I looked for a crystal among 11 crystals of space group Cc whose transverse speed of sound is 5.0 km/s, allowing 0.1 km/s either way, using PET-OMAD-S in UPET on one candidate at a time. Earlier calculations give the following volume per atom for the candidates:

```
candidate    volume per atom (Å³)
Si3Ge3N8                     11.4
Mg2VInO6                     11.9
SiSe2                        26.8
Al2S3                        21.2
Sr2Hf2Pb2Bi                  29.2
ZnCd3HgSe5                   27.0
MgAg2SnTe3S                  29.9
Zn2P3C2N                     20.0
GaIn2AsP2                    24.4
HfSiGeN4                     11.4
TiAl2WSn2                    19.5
```

For crystals of space group Cc, earlier results suggest that the transverse speed of sound is mostly lower when the volume per atom is larger. I pick the next candidate with this in mind.

The first candidate is TiAl2WSn2, and its transverse speed of sound comes out as 2.5 km/s. To bring the value up I go to a smaller volume per atom: Si3Ge3N8 at 11.4 Å³ gives 5.0 km/s. I stopped here, since this crystal fits the target of 5.0 km/s.